Target band gap for BN (P6_3/mmc) through adjustment of the strain along [11-20] under uniaxial stress

This section describes a search: at which strain along [11-20] under uniaxial stress does the band gap of BN (P6_3/mmc) come to 4.823 eV, within 0.005 eV? The calculations were done with HSE06@PBE, using GPAW 26.7.0. We took the structures as relaxed with rev-vdW-DF2 and did not relax them again. Only the settings -1.6, -0.8, 0, +0.8 and +1.6 % can be computed, and the search is restricted to these values.

The first run, at 0 %, gives 4.808 eV. The value is below the target. With only one point we cannot tell the direction, so we try +1.6 % next and get 4.745 eV.

The direction was wrong. Going to the other side, to -0.8 %, gives 4.823 eV. That is close enough to the target of 4.823 eV, and the search stops after three runs.